# Which of the crystals of space group R-3m has the wanted band gap

The task is to find, among 13 crystals of space group R-3m, a crystal with a band gap of 1.49 eV, to within 0.20 eV. Each candidate is calculated separately with PBEsol in the unnamed code. The mean atomic mass needs no new calculation. Its values for all candidates are:

```
candidate	mean atomic mass (u)
Hg	200.6
ZrS	61.6
AlN	20.5
LaCuO2	58.6
Ti2Si	41.3
Bi	209.0
Cs2BrF	91.2
SrTiO3	36.7
Sn	118.7
Bi4Te3	174.1
TaCuN2	68.1
In	114.8
Hf3N4	84.5
```

For crystals of space group R-3m, earlier results link a higher mean atomic mass to a smaller band gap in most cases. The choice of candidates follows this rule.

The first candidate is Hf3N4. Its band gap comes out as 0.98 eV.

The result falls short of the target. We pick a crystal with a lower mean atomic mass, ZrS at 61.6 u, and obtain 0.00 eV.

With ZrS the result got worse, contrary to the rule of thumb. This shows that the mean atomic mass is only a rough guide. We continue. Since the value is below the target, the next choice is AlN, whose mean atomic mass is lower at 20.5 u. The result is 3.96 eV.

Drawing a straight line through the last two results gives a mean atomic mass of about 46.1 u for the target. Next, then, is Ti2Si (41.3 u), with 0.00 eV.

A straight line through the last two results puts the target at a mean atomic mass of about 33.5 u. Of those left, SrTiO3 comes nearest (36.7 u), and it gives 1.55 eV.

With this result the target of 1.49 eV is met, and the search among the crystals is complete.